For Zr3TiO8 (P-4m2), the pressure is sought at which the volume per atom equals 10.485 Å³ within a tolerance of 0.030 Å³. The calculations are done with PBEsol in VASP. The settings for which runs can be made are limited to 0, 2.5, 5, 7.5 and 10 GPa. Values between or beyond these cannot be calculated.

The search begins at 0 GPa, where the result is 10.760 Å³. The result so far is too high, and since pressure lowers the volume per atom, the setting 2.5 GPa is the appropriate next step. It gives 10.618 Å³. The straight line through the two most recent results meets the target at roughly 4.8 GPa. At 5 GPa, the nearest setting available, the result is 10.489 Å³. The target is thus met within the tolerance, and the search concludes after three runs.